Find, with PBEsol in Quantum ESPRESSO, the biaxial strain in its plane that gives TiReS4 (single layer) a mean nearest-neighbour distance of 2.3704 Å within 0.0006 Å. The calculations can be run at -0.75, 0, +0.75 and +1.5 % and at no other setting.

The run at -0.75 % comes out at 2.3666 Å. Because stretching a crystal usually moves its atoms apart, a value that is too low calls for +0.75 %. Result: 2.3748 Å. Drawing a straight line through the last two results gives roughly -0.05 %. The closest setting, 0 %, yields 2.3706 Å. This lies within the tolerance. Done after three runs.